The target is an in-plane stress of -0.96 GPa for Ca6MgTl (R-3m), within 0.20 GPa, and the setting to find is the biaxial strain in the (0001) plane. The runs used PBEsol in VASP. We can only run the calculations at -3, -1.5, +1.5 and +3 %.

I started at +3 %, which gives 1.52 GPa. The value so far is too high. Since more stretching needs more tensile stress, the next run was -1.5 %, which gave -0.89 GPa. That is within the tolerance of the target, so the search ends here.